## Search among crystals with the cubic perovskite structure for a given extinction coefficient at 193 nm

This search looks for an extinction coefficient at 193 nm of 2.234, within 0.070, among 12 crystals with the cubic perovskite structure. Each candidate is calculated in turn, using PBEsol in VASP. Earlier calculations provide the minimum direct gap for all candidates, as listed here.

```
candidate  minimum direct gap (eV)
LaGaO3                        3.56
NaCdF3                        4.37
HfPbO3                        2.39
TiGeO3                        2.07
CsCdF3                        4.34
GeSnO3                        2.39
RbCdF3                        4.57
LaYO3                         2.04
KCdF3                         4.65
PbTiO3                        1.56
LaInO3                        2.27
SnPbO3                        2.47
```

Among crystals with the cubic perovskite structure, a larger minimum direct gap mostly goes with a lower extinction coefficient at 193 nm. Earlier results show this, and the search uses it.

1. Candidate 1 is LaInO3, with a result of 1.471.
2. This falls short. The next candidate, PbTiO3, has a smaller minimum direct gap of 1.56 eV. Its result is 2.259.

The search is complete. This is the crystal it was looking for.